# Finding the biaxial strain in the (001) plane that gives CeO2 (fluorite) a chosen minimum direct gap

The question here is which biaxial strain in the (001) plane brings the minimum direct gap of CeO2 (fluorite) to 3.759 eV, with a tolerance of 0.005 eV. The runs were done with HSE06 in VASP 6.6.1. All calculations start from structures relaxed with PBEsol. Keep in mind that runs can be done only at -1, -0.5, 0, +0.5 and +1 %.

The first run, at 0 %, gives 3.745 eV. Too low so far, and with one point the direction is unknown. The run at -0.5 % gives 3.771 eV. The target of 3.759 eV lies between the results for -0.5 % and 0 %, which are neighbours among the available settings. Neither is within the tolerance, so the search ends without a match. -0.5 % comes closest, at 3.771 eV, and linear interpolation puts the target near -0.27 %.